**Solution: choosing one of the crystals that contain iron by its transverse speed of sound**

Problem: which of 15 crystals that contain iron has a transverse speed of sound of 3.10 km/s, within 0.04 km/s? I calculate the transverse speed of sound with PET-OMat-S in UPET, one candidate at a time. Earlier calculations give the mean nearest-neighbour distance of each candidate, as listed below.

| candidate | structure | mean nearest-neighbour distance (Å) |
|---|---|---|
| BaFeHgAs2 | I-4m2 | 2.84 |
| AlFeBi2O6 | R3 | 2.02 |
| MnFe2Co7 | P3m1 | 2.46 |
| MnFe2Ni3 | Pmma | 2.51 |
| FeCo2NiB2 | Cm | 2.12 |
| FeCoNi2 | Cmmm | 2.47 |
| AlFeO3 | R32 | 1.93 |
| MnFe6Co | P4/mmm | 2.45 |
| ZrFePdSi2 | I-4m2 | 2.46 |
| TiFe2Mo | P4/mmm | 2.53 |
| MnFe2Ni | P4mm | 2.44 |
| FeCoPtMo | P4/mmm | 2.63 |
| Mn2FeCo | Heusler | 2.44 |
| Mn2FeNi4Pt | Pmm2 | 2.53 |
| FeCo2Ni | C2/m | 2.48 |

Earlier results for crystals that contain iron show that those with a larger mean nearest-neighbour distance mostly have a lower transverse speed of sound. I use this to choose the next candidate.

For MnFe2Ni, my first candidate, I obtain 3.25 km/s. The value is too high, so the next candidate is FeCo2Ni, with a larger mean nearest-neighbour distance of 2.48 Å. It yields 2.90 km/s. The value is too low, so the next candidate is MnFe6Co, with a smaller mean nearest-neighbour distance of 2.45 Å. It yields 3.21 km/s. The result is above the target. Next I try FeCoNi2, whose mean nearest-neighbour distance is larger (2.47 Å), and obtain 3.13 km/s. With this I have found the crystal for the target of 3.10 km/s after four runs.